The aim is to find which of 8 crystals of four elements has a density of 7.03 g/cm³, to within 0.07 g/cm³. The density is calculated with PBE+D4 in CP2K, one candidate at a time. The mean atomic mass of each candidate is already known and is listed below.

| candidate | structure | mean atomic mass (u) |
|---|---|---|
| CaIn2AsP | P6_3mc | 75.1 |
| Al5In2Sb5P2 | Cm | 73.9 |
| CuSbSeO | R3m | 70.1 |
| Bi2Sb2Te3Se3 | Pm | 128.1 |
| Zn8Te4Se3S | I-4m2 | 81.4 |
| AlGa2SbAs2 | Imm2 | 73.0 |
| GaIn6As5P2 | R3m | 85.4 |
| Al4SbAsP2 | R3m | 45.8 |

Previous work on crystals of four elements shows that a higher mean atomic mass usually goes with a higher density. Within crystals of four elements, this serves as a guide when choosing which candidate to calculate.

The first calculation, for Al5In2Sb5P2, yields 4.42 g/cm³. This is too low, so the next candidate has a higher mean atomic mass: GaIn6As5P2, with 85.4 u. It gives 5.24 g/cm³. The value is too low. A crystal with a higher mean atomic mass is taken next, Bi2Sb2Te3Se3 (128.1 u), and gives 7.02 g/cm³. The crystal sought has therefore been found, after three runs.